### Which of the crystals of three elements has the density we want

The goal is to find, among 10 crystals of three elements, one with a density of 4.19 g/cm³ to within 0.30 g/cm³. We compute the density candidate by candidate, using PBEsol in VASP. For every candidate, we already know the mean atomic mass, listed here:

| candidate | mean atomic mass (u) |
|---|---|
| Mn2HgTe3 (I-4m2) | 115.5 |
| NbTlF8 (Amm2) | 44.9 |
| Cr6CoMo (P-6m2) | 58.4 |
| Ti2TaCu3 (P3m1) | 77.9 |
| NiAg2Sn (P3m1) | 98.3 |
| Al2CoCu (Pmn2_1) | 44.1 |
| Mg3SbP (Pmm2) | 45.1 |
| Ta3Nb5N8 (P-6m2) | 70.0 |
| TaWGe (P3m1) | 145.8 |
| Na3ZnCl5 (I4/mcm) | 34.6 |

Here is what guides the choice: among crystals of three elements, a higher mean atomic mass mostly goes with a higher density, going by earlier results.

Our first calculation is for Ta3Nb5N8, which comes to 10.91 g/cm³. The result exceeds the target, and the search turns to a lower mean atomic mass. The choice is Na3ZnCl5, at 34.6 u, which yields 2.56 g/cm³. If the change between the last two results were linear, the target would sit at a mean atomic mass of about 41.5 u. Among those left, Al2CoCu is closest at 44.1 u. It gives 5.99 g/cm³. So this is where the search ends up after three runs. From the results so far and the rule we used to steer it, the crystal we want should have a mean atomic mass between 34.6 u and 44.1 u, with 4.19 g/cm³ as the goal. None of the candidates we haven't tried yet falls inside that range. The closest result was for Na3ZnCl5, at 2.56 g/cm³.